Search among crystals that contain phosphorus for a given minimum direct gap

Aim: to find which of 13 crystals that contain phosphorus has a minimum direct gap of 1.9 eV, within 0.1 eV. The minimum direct gap is calculated with LAK in VASP 6.6.1, one candidate at a time. The table below lists the volume per atom of each candidate, taken from earlier calculations.

| candidate | structure | volume per atom (Å³) |
|---|---|---|
| Ga3As2P | I-4m2 | 22.9 |
| In4As3P | Cm | 29.1 |
| BiPO4 | Cmcm | 13.6 |
| Ga5As2P3 | I-4m2 | 22.1 |
| Al6P5N | P31m | 18.6 |
| Al2InAsP2 | P3m1 | 23.6 |
| CdGeP2 | I-42d | 23.5 |
| Al3As2P | I-4m2 | 22.6 |
| In3As2P | I-4m2 | 28.8 |
| MgBe2P2 | P-3m1 | 14.2 |
| Ca2LaPC | P4mm | 26.2 |
| AlInP2 | P-4m2 | 23.5 |
| AlIn3As2P2 | Pmm2 | 26.6 |

For crystals that contain phosphorus, previous results show that the minimum direct gap is mostly smaller where the volume per atom is larger. The next candidate is chosen with this in mind.

The first candidate is CdGeP2, and its minimum direct gap comes out at 1.4 eV. This is too low, so a crystal with a smaller volume per atom is taken next: Ga5As2P3, with 22.1 Å³. It gives 1.9 eV. The result matches the target of 1.9 eV, so this crystal is the one looked for, found after two runs.